Finding the right strain along [0001] under uniaxial stress for a chosen Fermi velocity in PdTe (NiAs type)

The aim is to find the strain along [0001] under uniaxial stress that gives PdTe (NiAs type) a Fermi velocity of 6.09 ×10⁵ m/s, within 0.01 ×10⁵ m/s. This is worked out with a series of calculations using PBEsol in the unnamed plane-wave code. The choice is limited to the settings that can actually be calculated, namely -3.6, -2.4, -1.2 and 0 %.

To begin with, a run at 0 % gives 6.03 ×10⁵ m/s.

The opening run sat at one end of the range of settings, and its value was too low. With only one direction left to explore, we move to −2.4 %, which produces 6.14 ×10⁵ m/s.

A linear estimate from the last two runs points to about −1.3 %. The nearest setting we can use is −1.2 %, and it gives 6.09 ×10⁵ m/s.

That is within the tolerance, so the search ends here after three runs.

For reference, here are all the runs, in the order they were carried out.

\begin{tabular}{lr}
\hline
strain (\%) & mean Fermi velocity (×10⁵ m/s) \\
\hline
0 & 6.03 \\
-2.4 & 6.14 \\
-1.2 & 6.09 \\
\hline
\end{tabular}